This entry searches 11 single layers for an electron affinity of 2.3 eV within 0.1 eV, calculating one candidate at a time by revPBE in SIESTA. From earlier calculations, the candidates have the band gaps shown here.

| candidate | band gap (eV) |
|---|---|
| MoS2 | 1.5 |
| CoCl2 | 0.4 |
| MoO2 | 0.9 |
| AlN | 3.1 |
| Al3BN4 | 3.1 |
| WMoO4 | 1.1 |
| MoTe2 | 1.0 |
| GeP | 1.7 |
| WMoS4 | 1.6 |
| MoSe2 | 1.4 |
| V2Sn3O8 | 2.4 |

In earlier results for single layers, crystals with a larger band gap mostly had a smaller electron affinity. I rely on this when picking the next candidate.

MoTe2 comes first and gives 3.7 eV. Too high. I therefore pick GeP, whose band gap is larger at 1.7 eV, and obtain 3.9 eV. With GeP the value moved the wrong way, which shows that band gap is not the only factor. I carry on. Since the result lies above the target, I choose a candidate with a larger band gap. It is AlN (3.1 eV), and the result is 2.2 eV. The search is complete after three runs, since this is the crystal sought.